**Matching a desired ionisation energy within a set of films that contain silver**

Suppose we need a crystal with an ionisation energy of 5.69 eV, within 0.09 eV, from a set of 12 films that contain silver. Calculations with PBEsol in GPAW are done for one candidate after another. The table below lists the band gap of each candidate, taken from earlier calculations.

| candidate | crystal structure | film | band gap (eV) |
|---|---|---|---|
| LiAgCl2(11-20) | R3m | 4.0 Å | 3.34 |
| NaCo2AgO4(010) | C2/m | 5.7 Å | 0.20 |
| CuAgBrCl(11-20) | P3m1 | 6.0 Å | 1.52 |
| AgI(110) | rock salt | 10.6 Å | 0.42 |
| Li3Ag2I5(001) | – | 15 Å, Ag at the surface | 0.83 |
| YAgTe2(100) | P-42_1m | 3.5 Å | 0.85 |
| InCdAgSe3(010) | Cm | 4.3 Å | 1.36 |
| LiTa2AgTe6(010) | C2/m | 3.7 Å | 0.51 |
| TaNbAg2O6(11-20) | R-3 | 5.5 Å | 2.25 |
| InAgSeS(11-20) | R3m | 7.7 Å | 1.08 |
| Rb2Ag5Br7(110) | – | 14 Å, Rb at the surface | 0.84 |
| ScAgS2(11-20) | R3m | 3.7 Å | 1.92 |

Earlier results for films that contain silver show that those with a larger band gap mostly have a higher ionisation energy. This guides the choice of the next candidate. Starting with LiTa2AgTe6(010), we obtain 5.35 eV. Being below the target, this points to a larger band gap, so we try Li3Ag2I5(001) at 0.83 eV. It yields 5.03 eV. The result for Li3Ag2I5(001) moved away from the target, against the rule of thumb, so the band gap is evidently not all that matters. Since the result is too low, we move to InCdAgSe3(010), whose band gap of 1.36 eV is larger. Its result is 5.40 eV. The last two results, taken along a straight line, point to a band gap of about 1.78 eV. Among those left, ScAgS2(11-20) with 1.92 eV is nearest, and it gives 5.86 eV. From a linear estimate based on the last two candidates, a band gap of about 1.71 eV should meet the target. The nearest remaining crystal is CuAgBrCl(11-20), with 1.52 eV, and its result is 5.61 eV. The result agrees with 5.69 eV within the tolerance, so this is the crystal that was sought.